Goal: find the biaxial strain in the (010) plane at which the minimum direct gap of Si3Sn3N8 (Pm) reaches 1.278 eV, within 0.020 eV. Calculated with PBEsol in VASP 6.6.1. We can compute at -1.2, 0, +1.2 and +2.4 % and at no other settings.

First run at 0 %: 1.434 eV.

Too high. One run does not show which way to go. Second run at +1.2 %: 1.271 eV.

That is within the tolerance. We stop here.

Interpolating between runs, exactly 1.278 eV would come at about +1.15 %.